# Worked example: searching films with (10-10) faces for a given electron affinity

The task is to find, among 11 films with (10-10) faces, a crystal whose electron affinity is 3.487 eV within 0.050 eV. Each candidate is computed in turn with HSE06@PBE in GPAW. Before these calculations, all structures were relaxed with a different method, r2SCAN. From earlier calculations we already have the band gap for every candidate:

\begin{tabular}{lrrr}
\hline
candidate & crystal structure & film & band gap (eV) \\
\hline
CsICl2(10-10) & R-3m & 3.6 Å & 4.0 \\
KAgBr2(10-10) & P-3m1 & 11.0 Å & 3.4 \\
SiSn(10-10) & wurtzite & 11.0 Å, H-capped & 1.3 \\
AlN(10-10) & wurtzite & 8.1 Å & 3.8 \\
ZnTe(10-10) & P6\_3mc & 3.7 Å & 2.8 \\
Ga2InP3(10-10) & P6\_3mc & 6.8 Å & 2.0 \\
HgSe(10-10) & P3\_121 & 9.8 Å & 1.9 \\
MgO(10-10) & wurtzite & 5.7 Å & 4.5 \\
ZnSe(10-10) & wurtzite & 6.9 Å & 2.9 \\
AlGa5N6(10-10) & P31m & 4.8 Å & 2.6 \\
SiGe(10-10) & P6\_3mc & 13.6 Å, H-capped & 1.2 \\
\hline
\end{tabular}

Since earlier results for films with (10-10) faces show that a larger band gap mostly comes with a smaller electron affinity, the band gap serves as a guide. To start, we take HgSe(10-10), which gives 4.432 eV. Too high, then. Next is AlN(10-10), whose band gap of 3.8 eV is larger, and it yields 2.673 eV. Drawing a straight line through the last two points suggests a band gap of roughly 2.9 eV. We take ZnSe(10-10), with 2.9 eV, and obtain 3.492 eV. This is the crystal we were looking for, so the search ends.